Which pressure gives AlB2N3 (P6_3/mmc) the effective hole mass we want?

At which pressure does the effective hole mass of AlB2N3 (P6_3/mmc) reach 2.22 mₑ, within 0.02 mₑ? I answer this with PBEsol+D3(BJ) calculations in SIESTA. The crystal structures come from an earlier relaxation with PBE+D3(BJ). Keep in mind that the calculations cover just 0, 1.5, 3 and 6 GPa. Values in between were not computed.

I begin with 6 GPa, which yields 2.57 mₑ. Because the first setting was already the last one available in its direction, a value that is too high leaves me with one side to search. I pick 3 GPa and obtain 2.35 mₑ. By a straight line through the two most recent points, the target lies at about 1.2 GPa. At 1.5 GPa, the closest setting I can use, I get 2.21 mₑ. Close enough: the search finishes here, after three runs in total.

All runs from this section appear in the table below, in the same order as I made them.

\begin{tabular}{lr}
\hline
pressure (GPa) & hole mass (mₑ) \\
\hline
6 & 2.57 \\
3 & 2.35 \\
1.5 & 2.21 \\
\hline
\end{tabular}